Share of Hg replaced by Zn needed for a given volume per atom in KHgSb (P-6m2)

We look for the share of Hg replaced by Zn that brings the volume per atom of KHgSb (P-6m2) to 36.8 Å³, within 0.2 Å³, using PET-OMat-S calculations in UPET 0.3.1. Only the settings 0, 33.3, 66.7 and 100 % are available for runs.

Starting at 33.3 %, the result is 35.4 Å³.

Since the value is too low and the direction is not yet known, the next run is at 0 %. It gives 36.9 Å³.

This matches the target of 36.8 Å³ within the tolerance, so the search ends after two runs.

Interpolation between the runs puts exactly 36.8 Å³ at about 2.2 %.